# Looking among crystals that contain platinum for a given minimum direct gap

Target: a minimum direct gap of 2.7 eV (tolerance 0.1 eV) among 13 crystals that contain platinum. I run PBEsol in VASP 6.6.1 on one candidate after another. From earlier calculations I already have the formation energy of each candidate:

```
candidate       structure  formation energy (eV/atom)
TiPtSi       half-Heusler                       -0.99
Rb4PdPt              R-3m                        0.18
Rb4HfPtBr12         P-3m1                       -1.45
PtSn3SeS7             R3m                       -0.43
Cs2PtCl6            Fm-3m                       -1.34
Li2PtCl6            Fm-3m                       -0.97
ZnPtF6               R-3m                       -1.61
Rb4TiPtF12          P-3m1                       -2.73
Zr4PdPt3Ge4         P-43m                       -0.98
AlAgPt3O8             R3m                       -0.86
BaPtS3           P6_3/mmc                       -1.05
TiPt2SnS8            C2/m                       -0.60
Ti2Pt2SiGe            R3m                       -0.94
```

Earlier results for crystals that contain platinum show that those with a higher formation energy mostly have a smaller minimum direct gap. I use this to choose the next candidate.

First candidate: TiPt2SnS8. Its minimum direct gap comes out as 0.6 eV.

Since the value is too low, I pick Rb4TiPtF12, whose formation energy is lower at -2.73 eV/atom. Result: 2.7 eV.

This crystal meets the target of 2.7 eV, and the search is over.